### Search over biaxial strain in the (001) plane for a chosen minimum direct gap of HfNiSi (half-Heusler)

Aim of these runs: find the biaxial strain in the (001) plane at which the minimum direct gap of HfNiSi (half-Heusler) comes to 1.003 eV within 0.007 eV. Method: PBE, program: VASP. My calculations are restricted to -2.25, -1.5, -0.75 and 0 %, so the answer has to come from those runs.

The first setting I try is 0 %. Result: 1.139 eV. The first run already sat at an end of the available settings and gave a value that is too high. Only one direction is left to try. I took -0.75 %, which gives 1.096 eV. Drawing a straight line through the last two results, I expect the target near -2.37 %. I run the closest setting, -2.25 %, and get 1.000 eV. The result matches the target of 1.003 eV closely enough, so I end the search.